## Pressure as a control on the volume per atom of Fe3Co3Ni2 (Pmmm)

Calculations with PET-OMat-S in UPET 0.3.1 serve to locate the pressure at which Fe3Co3Ni2 (Pmmm) reaches a volume per atom of 10.92 Å³, within 0.05 Å³. Runs are possible at 0, 2, 4 and 6 GPa only, so the answer has to be one of these settings.

The search begins at 0 GPa, with a result of 11.17 Å³.

The value so far is too high. Since pressure lowers the volume per atom, the next setting is 2 GPa, which gives 11.04 Å³.

From a linear estimate through the last two runs, the target lies near 3.8 GPa, so the next run is at 4 GPa, the closest setting available. It gives 10.90 Å³.

With this value inside the tolerance, the search stops after three runs.